Finding the biaxial strain in the (001) plane that gives MgGeO3 (C2/m) the density we want

Here we're looking for the biaxial strain in the (001) plane that gives MgGeO3 (C2/m) a density of 4.604 g/cm³, within 0.020 g/cm³. The calculations are done with PBEsol in VASP. The runs are limited to -3, -1.5, 0, +1.5 and +3 %, with nothing in between.

At +1.5 %, the result is 4.671 g/cm³. The value so far is too high, and we know that stretching a crystal usually lowers its density. That points us to +3 %, which gives 4.600 g/cm³. That lands inside the tolerance around the target of 4.604 g/cm³, so we stop. For the record, interpolation between the runs puts exactly 4.604 g/cm³ at about +2.92 %.